**Ti2Ta2NbVC6 (Amm2): density against strain along [001] under uniaxial stress**

For Ti2Ta2NbVC6 (Amm2), the density depends on the strain along [001] under uniaxial stress. Using r2SCAN in VASP, we search for the strain along [001] under uniaxial stress that gives 8.92 g/cm³, within 0.01 g/cm³. Consider only -4.5, -3, -1.5 and 0 %, since runs at any other setting are not possible here.

A first calculation at -4.5 % gives 9.09 g/cm³. The value so far is too high. Since stretching a crystal usually lowers its density, the next setting is -1.5 %. It gives 8.92 g/cm³. The value is accepted. In total, two runs were made.